Our aim was to tune the pressure until the mean nearest-neighbour distance of TiTaNb2N4 (P4/mmm) came within 0.0007 Å of 2.1478 Å. All runs were done in CP2K 2026.2 with PBE. The calculations could be done at 0, 1.5, 3, 4.5 and 6 GPa only.

The first run, at 0 GPa, gives 2.1613 Å. Our current value is too high. From physics we expect that pressure usually brings the atoms closer together. Following that, we chose 3 GPa, and it gave 2.1542 Å. A linear estimate based on the last two runs gives about 5.7 GPa. We ran 6 GPa, as close to that as possible, and obtained 2.1475 Å. This meets the target of 2.1478 Å within the tolerance, which ends the search.